A search among crystals of space group I-42d for a wanted band gap

The task is to find, among 14 crystals of space group I-42d, one whose band gap equals 2.8 eV within 0.1 eV. Calculations with PBEsol in VASP 6.6.1 are done one candidate at a time.

The formation energy of each candidate is known from earlier calculations. The values are listed below.

<table>
<tr><th>candidate</th><th>formation energy (eV/atom)</th></tr>
<tr><td>CuAsN2</td><td>0.35</td></tr>
<tr><td>LiYS2</td><td>-1.65</td></tr>
<tr><td>MgSiAs2</td><td>-0.29</td></tr>
<tr><td>MgCN2</td><td>-0.60</td></tr>
<tr><td>CdSnBi2</td><td>0.11</td></tr>
<tr><td>In2SnPb</td><td>0.06</td></tr>
<tr><td>MgGeSb2</td><td>-0.03</td></tr>
<tr><td>Cd2GeO4</td><td>-1.40</td></tr>
<tr><td>NaAlSe2</td><td>-1.00</td></tr>
<tr><td>MgCdSe2</td><td>-0.89</td></tr>
<tr><td>TlAgS2</td><td>-0.15</td></tr>
<tr><td>GaInSb2</td><td>-0.09</td></tr>
<tr><td>CuBS2</td><td>-0.42</td></tr>
<tr><td>CuSnP2</td><td>-0.02</td></tr>
</table>

Earlier results for crystals of space group I-42d show a pattern. Those with a higher formation energy mostly have a smaller band gap. This guides the choice of candidates.

The search starts with In2SnPb, which gives 0.0 eV. Too low. We move to a lower formation energy and select Cd2GeO4, with -1.40 eV/atom. There the value is 1.0 eV. This is too low. The next candidate should have a lower formation energy. We take LiYS2, with a formation energy of -1.65 eV/atom. It gives 2.8 eV. The result matches the target of 2.8 eV. This crystal is the one sought.